The task is to find the thickness of a film with (110) faces that gives ScTaCo2 (P4/mmm) a maximum atomic spin moment of 0.581 μB, to within 0.020 μB. The maximum atomic spin moment is calculated with PBE in the unnamed code. Only the settings 6.5, 8.7, 10.9 and 13.1 Å can be computed.

A first calculation at 8.7 Å gives 0.764 μB. The first result is too high. A second run at 6.5 Å is needed to see the trend, and it gives 0.591 μB. This lies within the tolerance. The search ends here.